This section seeks the strain along [100] under uniaxial stress at which Pt4Si3Ge (Pm) attains a uniaxial stress of 3.23 GPa, to within 0.40 GPa, using PBEsol as implemented in VASP. Calculations are available only at -2, -1, +1 and +2 %, so the answer can be given only in terms of these settings.

A first calculation at -1 % gives a value of -1.91 GPa. The value obtained so far is too low, and since more stretching needs more tensile stress, the next run was placed at +2 %, which gave 3.14 GPa. No further calculation is required, as this result already lies within the tolerance.